Among 11 crystals of three elements, the one with a minimum direct gap of 1.254 eV, within 0.200 eV, is sought. Candidates are calculated one after another with r2SCAN, using VASP 6.6.1. Before these calculations, the structures had been relaxed with PBEsol.

The candidates and their known mean atomic mass are listed below.

```
candidate  structure  mean atomic mass (u)
VAlO4         I4_1/a                  23.7
LaScO3           R32                  46.4
LiNbCl6          R-3                  39.1
Zr2SN2      P6_3/mmc                  48.5
AlGaO3           R-3                  28.9
Al3As2P        I-4m2                  43.6
MgZnO2        Pmn2_1                  30.4
Y3Te3N         P-62m                  94.8
AlGaSe3         C2/m                  66.7
Cd5Te4Se         I-4                 115.1
KAuCl2          Amm2                  76.7
```

Previous results for crystals of three elements show mean atomic mass and minimum direct gap varying in opposite directions in most cases, those with a higher mean atomic mass having a smaller minimum direct gap. This was used to direct the search.

Starting with AlGaO3, the calculated value is 4.999 eV.

Since the result is too high, Y3Te3N is chosen next for its higher mean atomic mass of 94.8 u. Its calculated value is 0.736 eV.

From the last two results, a linear estimate gives a mean atomic mass of roughly 86.8 u. The nearest remaining candidate, KAuCl2, has 76.7 u and gives 1.165 eV.

As the result lies within the tolerance, the search ended with this crystal.